The question here is at which biaxial strain in the (110) plane the density of BaSrTi2O6 (P4/mmm) reaches 5.77 g/cm³, within 0.01 g/cm³. I answer it with calculations using PBEsol in GPAW 26.7.0. For reference, the settings that can be run are -1.5, -1, -0.5 and 0 %. Values in between cannot be computed directly.

The run at 0 % comes out at 5.65 g/cm³. The value so far is too low. Since stretching a crystal usually lowers its density, the next run moves to -0.5 %, which gives 5.69 g/cm³. A linear estimate from the last two points puts the target near -1.50 %. I run at -1.5 %, the closest setting, and get 5.77 g/cm³. The result is within the tolerance, so no further runs are needed. The search took three runs in total.